The question addressed here is which of 11 crystals that contain niobium reaches a mean nearest-neighbour distance of 1.87 Å, with a tolerance of 0.02 Å. It is answered by calculating the mean nearest-neighbour distance with PET-OMat-S+D3(BJ) in UPET, candidate by candidate.

For all candidates, the mean atomic mass is available in advance, as shown below.

| candidate | mean atomic mass (u) |
|---|---|
| NbGaC2 (P6_3mc) | 46.66 |
| BaNb2V2O11 (R-3m) | 37.56 |
| NbBiC2 (R3m) | 81.48 |
| Nb2Pd3Se8 (Pbam) | 87.45 |
| TaNb3P4 (C2) | 72.95 |
| AgNbO3 (C2/m) | 49.75 |
| TaNbSb2 (Cm) | 129.34 |
| TaNb3As2P2 (Cm) | 83.93 |
| NbBiBr8 (C2/m) | 94.11 |
| NbBiCl8 (C2/m) | 58.55 |
| TaNbAg2O6 (R3) | 58.56 |

Earlier results for crystals that contain niobium show that those with a higher mean atomic mass mostly have a larger mean nearest-neighbour distance. This trend guides the choice of the next candidate. The first candidate is TaNb3As2P2, whose mean nearest-neighbour distance comes out as 2.54 Å. That is too high, so the next candidate has a lower mean atomic mass: BaNb2V2O11, at 37.56 u. It gives 1.86 Å. The deviation from the target is within the tolerance, which identifies this crystal as the one sought.